# Searching sodium vacancies for a chosen defect formation energy

The question is which of 13 sodium vacancies has a defect formation energy of 3.26 eV, within 0.10 eV. We calculate the defect formation energy with SevenNet-0 in SevenNet, one candidate at a time. So before starting, here is the outward shift of the neighbours of each candidate, as found in earlier calculations.

| candidate | crystal structure | defect | mean outward shift of neighbours (Å) |
|---|---|---|---|
| Na6BrClO2 | Fm-3m | Na vacancy, cell of 39 atoms | 0.118 |
| NaPt2 | cubic Laves | Na vacancy, cell of 23 atoms | -0.030 |
| Na6GeSe | P-6m2 | Na vacancy (9-fold site), cell of 23 atoms | -0.291 |
| KNa4Cl5 | Immm | Na vacancy (site 1 of 2), cell of 29 atoms | 0.240 |
| NaCd3 | Fm-3m | Na vacancy, cell of 31 atoms | -0.379 |
| Na2LiF3 | P-3m1 | Na vacancy, cell of 23 atoms | 0.133 |
| Na6BrCl5 | Cmmm | Na vacancy (site 3 of 4), cell of 23 atoms | 0.095 |
| NaScO2 | R-3m | Na vacancy, cell of 27 atoms | 0.068 |
| Na6CuAuO4 | Cmmm | Na vacancy (site 3 of 4), cell of 47 atoms | 0.150 |
| NaS2 | I-42d | Na vacancy (4-fold site), cell of 23 atoms | 0.113 |
| NaFeAs | P4/nmm | Na vacancy, cell of 23 atoms | 0.004 |
| NaAlO2 | R-3m | Na vacancy, +1.2% biaxial strain in the (0001) plane, cell of 27 atoms | 0.046 |
| KNaSb2O6 | R3 | Na vacancy, cell of 39 atoms | 0.053 |

Earlier results for sodium vacancies show that those with a larger outward shift of the neighbours mostly have a higher defect formation energy. That gives us a way to choose the next candidate. First we calculate the Na vacancy in NaFeAs. The result is 0.76 eV. Since that's too low, we look for a larger outward shift of the neighbours. For the Na vacancy in KNa4Cl5 the outward shift of the neighbours is 0.240 Å, and the result is 3.27 eV. This is close enough to the target of 3.26 eV, so the search can stop with this crystal.